We want to find the pressure at which FeNiPdPt (Pmmm) has a lattice parameter a of 3.56 Å, give or take 0.01 Å. The runs use PET-OMat-S in UPET 0.3.1. The choice is limited to 0, 4, 8 and 16 GPa. Runs at other settings are not possible.

The search begins at 4 GPa, with a result of 3.61 Å. The result so far is too high, and pressure usually shortens the lattice parameters. On that basis the search continues with 8 GPa, which returns 3.59 Å. Drawing a straight line through the last two results, we expect the target at about 14.0 GPa. The nearest setting we can use is 16 GPa, and it gives 3.56 Å. With this result inside the tolerance, the search is complete. It took three runs in total.

The following table gathers the runs described so far, in the sequence in which they were made.

```
pressure (GPa)	a (Å)
4	3.61
8	3.59
16	3.56
```